The mean nearest-neighbour distance of MgZn2O3 (Imm2) should come to 1.927 Å (tolerance 0.004 Å). The pressure is varied, and each setting is calculated with MACE-MPA-0 in MACE. Runs can be done only at 0, 5, 10, 15 and 20 GPa.

The first setting tried is 0 GPa, which gives 1.992 Å.

Current value too high. As pressure usually brings the atoms closer together, 5 GPa is the setting to try now. It gives 1.967 Å.

A straight line through the last two runs reaches the target at about 13.0 GPa. The nearest available setting is 15 GPa, which gives 1.927 Å.

That meets the target: 15 GPa, with 1.927 Å, after three runs.